# Setting the volume per atom of IrMoO5 (Amm2) by varying the biaxial strain in the (001) plane

At what biaxial strain in the (001) plane does the volume per atom of IrMoO5 (Amm2) reach 14.153 Å³, to within 0.040 Å³? We answer this with MACE-MPA-0 calculations in MACE. Calculations are available only at 0, +1.2, +2.4 and +3.6 %, so the answer has to be one of these settings.

Starting at +3.6 %, we find 14.413 Å³. +2.4 % is the next choice: the value is too high, and stretching a crystal usually gives it more volume. It yields 14.138 Å³. We have thus reached 14.153 Å³ within the tolerance, and the search finishes here. If we interpolate between the runs, we find that precisely 14.153 Å³ corresponds to about +2.47 %.